Among 14 crystals that contain phosphorus, a crystal with a maximum zone-centre phonon frequency without LO shift of 223.18 cm⁻¹ is sought, with a tolerance of 7.00 cm⁻¹. Each candidate is calculated in turn, using PET-OMat-S in UPET 0.3.1.

Earlier calculations provide the bulk modulus of the candidates. The following table summarises them.

| candidate | bulk modulus (GPa) |
|---|---|
| TaNbP2 (C2) | 197 |
| Al2GaIn2P5 (C2) | 72 |
| MnCdPI (P3m1) | 39 |
| AlGa2P3 (Imm2) | 77 |
| In5SbP4 (I-4m2) | 52 |
| CdCuGe2P4 (I-4) | 72 |
| Zr2PN (R-3m) | 177 |
| In5As2P3 (R3m) | 53 |
| AlSb2P3 (I-4m2) | 53 |
| AlCo6P4 (P-6m2) | 206 |
| Al5GaSb3P3 (Cm) | 58 |
| Ga2InAsP2 (I-4m2) | 64 |
| In3AsP2 (I-4m2) | 54 |
| B2PN (Pmc2_1) | 223 |

Earlier results for crystals that contain phosphorus show that those with a higher bulk modulus mostly have a higher maximum zone-centre phonon frequency without LO shift. This guides the choice of candidates. The first candidate is In3AsP2. Its maximum zone-centre phonon frequency without LO shift comes out as 301.90 cm⁻¹. Since the result lies above the target, a crystal with a lower bulk modulus is taken next: MnCdPI, at 39 GPa, which gives 224.49 cm⁻¹. The result meets the target of 223.18 cm⁻¹ within the tolerance. This crystal is the one sought, and the search ends after two runs.